Search over the biaxial strain in its plane for a target band gap of ZrHfSe4 (single layer)

To locate the biaxial strain in its plane giving a band gap of 1.088 eV (within 0.020 eV) for ZrHfSe4 (single layer), a series of r2SCAN calculations was run in GPAW 26.7.0. These calculations were performed on structures previously relaxed with PBE. The grid of settings comprised 0, +1, +2 and +3 % only.

At 0 %, the initial calculation yielded 0.842 eV. The starting run was made at the end of the available range, and its value was too low. Only settings on one side were left, and +1 % was tried next. It gave 0.962 eV. The straight line through the previous two runs crossed the target at about +2.1 %. At +2 %, the setting nearest to this, the value was 1.074 eV. This agreed with the target of 1.088 eV within the tolerance, and no more runs were needed after three runs.